What strain along [001] under uniaxial stress gives PbTiO3 (P4mm) the minimum direct gap we want?

We want the strain along [001] under uniaxial stress at which PbTiO3 (P4mm) has a minimum direct gap of 4.510 eV, to within 0.006 eV, and we find it with G0W0@PBE calculations in VASP. For the geometry, an earlier relaxation with PBE was used. Results can be obtained for -1.6, -0.8, 0, +0.8 and +1.6 % and nothing in between.

To begin with, a run at 0 % gives 4.540 eV.
It is too high so far, but one run alone cannot tell us which way to move. A second run at -1.6 % gives 4.610 eV.
A straight line through the last two runs reaches the target at about +0.69 %. The nearest available setting is +0.8 %, which gives 4.512 eV.
This is close enough to the target of 4.510 eV, and the search stops.